Finding the share of S replaced by Se for a target volume per atom in Cu2AuAsS4 (P-42m)

Calculations with PBE in Quantum ESPRESSO 7.5 are used to find a suitable share of S replaced by Se for Cu2AuAsS4 (P-42m). The target is a volume per atom of 20.22 Å³. The tolerance is 0.20 Å³. The available settings are limited to 0, 25, 50, 75 and 100 %.

Run one uses 50 %. It yields 21.85 Å³. The target is lower than this result. A second point is needed to find the direction. At 100 %, the value is 23.60 Å³. A straight line through the last two runs reaches the target at about 3 %. The nearest available setting is 0 %. The run at 0 % gives 20.23 Å³. This meets the tolerance. The workflow ends the search.

The table that follows gives all runs in the sequence in which they were carried out.

| share replaced (%) | volume per atom (Å³) |
|---|---|
| 50 | 21.85 |
| 100 | 23.60 |
| 0 | 20.23 |